Selection of crystals that contain aluminium by formation energy

This entry searches 11 crystals that contain aluminium for a formation energy of -2.2537 eV/atom, allowing a deviation of 0.0900 eV/atom. Each candidate is calculated separately with PBE in GPAW 26.7.0.

Earlier calculations provide the mean nearest-neighbour distance for every candidate. These values are given in the following table.

```
candidate           mean nearest-neighbour distance (Å)
TiAlCuAg (P4mm)                                    2.68
AlGaInAs3 (P3m1)                                   2.52
Y3AlN4 (P-43m)                                     2.10
Al2Ga (Immm)                                       2.84
HfAl2SnO6 (P4/mmm)                                 2.00
Al3Ag (P4/mmm)                                     2.86
BaAl2SnO6 (R32)                                    2.01
Al2Ga2InSb5 (Imm2)                                 2.70
BaAlGa (P-6m2)                                     2.96
AlCu2Mo (F-43m)                                    2.62
BaSrAlGa7 (Cm)                                     2.80
```

For crystals that contain aluminium, previous results indicate that the formation energy is mostly higher where the mean nearest-neighbour distance is larger. The choice of the next candidate is based on this trend.

1. The first calculation concerns AlCu2Mo, and the result is 0.1688 eV/atom.
2. Since the value is too high, HfAl2SnO6 is calculated next, its mean nearest-neighbour distance (2.00 Å) being smaller. The result is -2.3845 eV/atom.
3. The last two results, joined by a straight line, suggest a mean nearest-neighbour distance of about 2.03 Å. Among the candidates not yet calculated, BaAl2SnO6 (2.01 Å) is closest. It gives -2.2640 eV/atom.

This value agrees with the target of -2.2537 eV/atom within the tolerance, so this crystal is the one sought.